How the share of B replaced by Al can be chosen to give InBAs2 (R3m) a set mean nearest-neighbour distance

Using LDA in SIESTA, we search for the share of B replaced by Al at which the mean nearest-neighbour distance of InBAs2 (R3m) equals 2.338 Å to within 0.010 Å. The calculations, however, can be carried out only at 0, 33.3, 66.7 and 100 %, so any answer has to come from among these settings.

Our first run is made at 33.3 % and returns 2.273 Å.

That lies below the target. With only one run we do not yet know which way to move, so we add a run at 0 %, which yields 2.222 Å.

Fitting a straight line to the last two points, we expect the target at about 76 %, so the next run is at 66.7 %, the nearest available setting. It yields 2.335 Å.

The result therefore lies close enough to the target of 2.338 Å, and we stop after three runs.